Candidates: 12 antimony-doped crystals. The substitution energy of each is calculated in turn with PBEsol in CP2K until one reaches 0.45 eV within 0.06 eV. Candidate distances to the site's neighbours from earlier calculations are tabulated below.

```
candidate     crystal structure                                                                defect  mean distance to neighbours (Å)
Si2Ge3Sn                   P3m1                                            Sb-doped, cell of 24 atoms                            2.657
Ge3Sn                       R3m  Sb-doped, +0.5% biaxial strain in the (0001) plane, cell of 28 atoms                            2.720
SiGe2Sn                     R3m                                            Sb-doped, cell of 28 atoms                            2.677
Hf2Sn2TeS7                   Cm                                            Sb-doped, cell of 24 atoms                            2.650
Si7Ge                     P-42m  Sb-doped, −2.25% biaxial strain in the (001) plane, cell of 32 atoms                            2.563
LaSn3                Cu3Au type                                            Sb-doped, cell of 32 atoms                            3.415
AgSnSe2                    R-3m                                            Sb-doped, cell of 28 atoms                            2.896
TiPdGe                    P-62m                                            Sb-doped, cell of 27 atoms                            2.705
Ba4Bi3                    I-43d                                            Sb-doped, cell of 28 atoms                            3.655
Se                           C2   Sb-doped, +2% biaxial strain in the (11-20) plane, cell of 24 atoms                            2.727
Cd3Hg3Te4Se2                 Cm                                            Sb-doped, cell of 24 atoms                            2.765
Pt3SiGe                    Cmcm                                            Sb-doped, cell of 30 atoms                            2.691
```

Among antimony-doped crystals, distance to the site's neighbours and substitution energy mostly move in opposite directions in earlier results: a larger distance to the site's neighbours goes with a lower substitution energy. The search uses this. Starting with Sb-doped Si7Ge, the calculated substitution energy is 0.98 eV. Since the value exceeds the target, Sb-doped Ge3Sn is chosen next for its larger distance to the site's neighbours of 2.720 Å. Result: 0.58 eV. From a straight line through the two latest results, the target corresponds to a distance to the site's neighbours of about 2.771 Å. The next candidate is Sb-doped Cd3Hg3Te4Se2, at 2.765 Å, with a result of 1.50 eV. The result for Sb-doped Cd3Hg3Te4Se2 moved away from the target, contrary to the rule of thumb. The distance to the site's neighbours is therefore not the only factor. The search continues. Since the value exceeds the target, Sb-doped AgSnSe2 is chosen next for its larger distance to the site's neighbours of 2.896 Å. Result: 0.43 eV. This crystal satisfies the requirement, so no further candidates are checked. Total: four runs.